We want to find the biaxial strain in the (100) plane at which SiSn (Cm) has an in-plane stress of -1.92 GPa, to within 0.30 GPa, using PBEsol in VASP 6.6.1. Only the settings -2, -1, +1 and +2 % are available for runs, so the search is limited to these.

At +1 %, the first calculation yields 1.26 GPa. Our current value is too high. Physics points the way here: more stretching needs more tensile stress. Following that, we moved to -2 % and obtained -2.64 GPa.

Fitting a straight line through the two most recent results gives about -1.4 %, and the nearest setting, -1 %, yields -1.32 GPa. The target of -1.92 GPa lies between the results for -2 % and -1 %, two neighbouring settings, and neither is close enough to count. The search therefore ends with -1 % as the closest setting, at -1.32 GPa. Linear interpolation between the two results suggests the target would be reached at about -1.5 %.